A search of crystals of space group Cmcm for a given density

The density is to be calculated with PBEsol in the unnamed code, one crystal at a time, until one of 16 crystals of space group Cmcm is found with a value of 5.93 g/cm³, within 0.40 g/cm³. The table gives the known mean atomic mass of all candidates.

\begin{tabular}{lr}
\hline
candidate & mean atomic mass (u) \\
\hline
C & 12.01 \\
PbSe & 143.09 \\
TlBr & 142.14 \\
H6C2SO2 & 8.56 \\
Ag & 107.87 \\
Na & 22.99 \\
Ga & 69.72 \\
Rb & 85.47 \\
CuI & 95.22 \\
HfGe2 & 107.92 \\
Ag2S & 82.60 \\
Rb2PdP2 & 67.86 \\
MgSi & 26.20 \\
Ta3N5 & 76.61 \\
NaOH & 13.33 \\
YbAl2Ni & 71.43 \\
\hline
\end{tabular}

The choice of candidates is guided by a trend seen in earlier results for crystals of space group Cmcm: where the mean atomic mass is higher, the density is mostly higher as well.

The first candidate is TlBr, with a density of 7.35 g/cm³. The value is too high. We move to a lower mean atomic mass and take HfGe2 (107.92 u), which gives 10.29 g/cm³. With HfGe2 the value moved away from the target, contrary to the rule of thumb. The mean atomic mass evidently does not decide everything, and the search goes on. Since the value is too high, the next crystal should have a lower mean atomic mass. The choice is Rb2PdP2, at 67.86 u, and it yields 4.02 g/cm³. The straight line through the two latest results reaches the target at a mean atomic mass near 80.06 u, so Ag2S, at 82.60 u the nearest remaining choice, is calculated next. It gives 7.07 g/cm³. Joining the last two results by a straight line gives a mean atomic mass of roughly 77.09 u for the target. The nearest candidate left is Ta3N5 (76.61 u), and it gives 10.04 g/cm³. Ta3N5 takes the value further from the target, not closer, which shows that the mean atomic mass is only part of the picture. The search carries on. Since the value is too high, the next crystal should have a lower mean atomic mass. The choice is Ga, at 69.72 u, and it yields 5.83 g/cm³. That is within the tolerance, so this is the crystal the search was meant to find.